**Dependence of the volume per atom of Al2Ga2AsP3 (Amm2) on share of Ga replaced by In**

For Al2Ga2AsP3 (Amm2), the share of Ga replaced by In was sought at which the volume per atom equalled 24.1 Å³ to within 0.1 Å³. The volume per atom was calculated with PBE using VASP. No settings other than 0, 25, 50, 75 and 100 % could be used for the runs.

The first run, at 50 %, gave 22.8 Å³. The value was below the target. To establish the direction of change, a second run was made at 100 %, and it gave 24.1 Å³. The value was within the tolerance, so the search concluded after two runs.